### How the biaxial strain in the (10-10) plane sets the volume per atom of CdSnO3 (R-3)

Our aim is a volume per atom of 13.139 Å³ for CdSnO3 (R-3), within 0.030 Å³, by choosing the biaxial strain in the (10-10) plane. We find the right setting through PBEsol calculations done with VASP. Keep in mind that runs are possible at 0, +1, +2 and +3 % and at no other settings.

A first run at 0 % gives a value of 13.060 Å³.

The result is too low. Physics helps with the next choice here: stretching a crystal usually gives it more volume. Following this, we move to +1 %, which gives 13.202 Å³.

The search ends without a matching setting. The settings 0 % and +1 % are neighbours, and the target of 13.139 Å³ lies between their results, but neither result falls within the tolerance. The closer of the two is +1 %, with 13.202 Å³. A straight line between the two results would reach the target at about +0.6 %.